This entry records a search for the strain along [001] under uniaxial stress at which Zr3HfO8 (P-4m2) attains a density of 7.223 g/cm³ to within 0.010 g/cm³, using PET-MAD-S 1.6 in UPET. For this question the available runs cover -3, -2, -1 and 0 % only.

The opening run is made at 0 % and comes out at 7.135 g/cm³. Given that stretching a crystal usually lowers its density, a result that is too low calls for a move toward -1 %. The run there gives 7.192 g/cm³. Taking a straight line through the previous two runs, the target falls at about -1.5 %, and the closest setting that can be used, -2 %, produces 7.251 g/cm³. Although -2 % and -1 % are adjacent settings whose results enclose the target of 7.223 g/cm³, neither falls within the tolerance, so the search finds no match. Of the two, -2 % comes closest at 7.251 g/cm³. A linear interpolation between them suggests the target would be reached near -1.5 %.